**Locating a target maximum zone-centre phonon frequency without LO shift among crystals that contain oxygen**

Calculations with optB88-vdW in VASP, made for one candidate at a time, are to find which of 13 crystals that contain oxygen has a maximum zone-centre phonon frequency without LO shift of 587.29 cm⁻¹, within 30.00 cm⁻¹. For each candidate the mean nearest-neighbour distance is already known from earlier work of this kind and appears in the table that follows.

```
candidate	structure	mean nearest-neighbour distance (Å)
Cu2O	Pn-3m	1.8604
YAlO3	cubic perovskite	2.0026
AlCuO2	P6_3/mmc	1.8904
GeCO4	I-4	1.4695
SiO2	I-42d	1.6271
MoO2	R3m	2.0409
Ba2SnO4	I4/mmm	2.2431
PbO	P4/nmm	2.3489
WO2	R3m	2.0552
Cu2O	antifluorite	2.2323
LaAgO2	R-3m	2.1457
MgO2	Pa-3	1.7075
Ag2O	antifluorite	2.4874
```

Earlier results for crystals that contain oxygen show that those with a larger mean nearest-neighbour distance mostly have a lower maximum zone-centre phonon frequency without LO shift. This relation guides the choice among the candidates.

The calculation for the first candidate, GeCO4, yields 951.40 cm⁻¹. The result is too high. The next candidate therefore has a larger mean nearest-neighbour distance: Cu2O (Pn-3m), at 1.8604 Å, which gives 625.58 cm⁻¹. By a linear estimate, a mean nearest-neighbour distance of about 1.9063 Å should meet the target. Among the remaining crystals, AlCuO2 lies nearest with 1.8904 Å. Its result is 827.54 cm⁻¹. The value for AlCuO2 departs from the target, which the rule of thumb did not predict. The mean nearest-neighbour distance is thus not all that counts, and the search proceeds. To bring the value down, a crystal with a larger mean nearest-neighbour distance is needed. LaAgO2, with 2.1457 Å, gives 562.20 cm⁻¹. This crystal meets the target, and the search ends after four runs.